At what biaxial strain in the (001) plane does the density of GaB5P6 (Cm) reach 3.31 g/cm³, within 0.01 g/cm³? We answer this with MACE-MPA-0 calculations in MACE 0.3.16. Only -0.75, 0, +0.75 and +1.5 % can be used as settings for the runs.

A first calculation at +1.5 % yields 3.27 g/cm³. Stretching a crystal usually lowers its density, as is well established. With the value too low, the search moves to 0 % and obtains 3.35 g/cm³. A straight line through the last two runs reaches the target at about +0.75 %. The nearest available setting is +0.75 %, which gives 3.31 g/cm³. That is within the tolerance of the target, so the search stops here.